# Matching a band gap within crystals of three elements

Among 13 crystals of three elements, one with a band gap of 2.3 eV (tolerance 0.2 eV) is wanted. Candidates are calculated singly with B3LYP in VASP. Before these calculations, all structures had been relaxed with PBEsol. The mean atomic mass of each candidate is already known:

| candidate | structure | mean atomic mass (u) |
|---|---|---|
| AgTcO4 | I4_1/a | 44.8 |
| ZrSiO4 | F-43m | 30.6 |
| AlIn2N3 | P3m1 | 49.8 |
| HfSiC2 | P3m1 | 57.6 |
| TiSi2O6 | C222 | 22.2 |
| ZnSnO3 | R-3 | 46.4 |
| Ga2AsP | F-43m | 61.3 |
| Si3Ge3N8 | R-3m | 29.6 |
| BaZrO3 | cubic perovskite | 55.3 |
| SiSnC2 | P-4m2 | 42.7 |
| Zn5Se2S3 | Cm | 58.1 |
| BaTiO3 | Amm2 | 46.6 |
| MgGeO2 | Pm | 32.2 |

Previous results for crystals of three elements show mean atomic mass and band gap moving in opposite directions in most cases, with a higher mean atomic mass usually paired with a smaller band gap. This guides the selection. First, ZrSiO4 is calculated, giving a band gap of 6.7 eV. The result is above the target. We move to a higher mean atomic mass and try Ga2AsP (61.3 u), which gives 2.3 eV. The search therefore ends here, with this crystal as the one sought.